# Search over strain along [0001] under uniaxial stress for a target mean nearest-neighbour distance of ZnHgSe2 (P3m1)

Calculations with SevenNet-l3i5 in SevenNet were used to find at which strain along [0001] under uniaxial stress the mean nearest-neighbour distance of ZnHgSe2 (P3m1) came to 2.5462 Å, within 0.0010 Å. The settings open to the runs were limited to -2, -1, 0, +1 and +2 %.

The first run, at 0 %, gave 2.5568 Å.

The value so far was too high. Since stretching a crystal usually moves its atoms apart, the next run used -2 %, which gave 2.5456 Å. The result matched the target of 2.5462 Å within the tolerance, and no further runs were made.